Controlling the minimum direct gap of Mg2ZrTiS6 (R3) by strain along [11-20] under uniaxial stress

At what strain along [11-20] under uniaxial stress does the minimum direct gap of Mg2ZrTiS6 (R3) reach 2.269 eV within 0.004 eV? Runs with HSEsol in the unnamed code settle this. Structural relaxation preceded these calculations and used PBE. Calculations are available only at -3, -2, -1 and 0 %, so the answer must be chosen from these settings.

The first run, at −3 %, gives 2.155 eV. The opening run, at the outermost setting, returned a value that is too low. The remaining candidates all lie on one side of it, so −1 % follows, with a result of 2.271 eV. The target of 2.269 eV is thereby reached within the tolerance, after two runs in total. Interpolating between the calculated settings, 2.269 eV itself corresponds to roughly −1.03 %.